The target is a mean nearest-neighbour distance of 2.64 Å for In4Sb3P (Pmm2), within 0.01 Å. The setting to vary is share of Sb replaced by As. Each run uses PBEsol in VASP. The settings at which a calculation may be performed are restricted to 0, 33.3, 66.7 and 100 %.

The first result is 2.60 Å. It comes from the run at 100 %.

The first value was too low. It came from a setting at the end of the range. Every other setting lies on the same side. We try 66.7 % and get 2.62 Å.

The last two runs give a straight line. That line hits the target at roughly 33 %. So the next run is at 33.3 %. It yields 2.64 Å.

The target is met within the tolerance. That ends the search after three runs.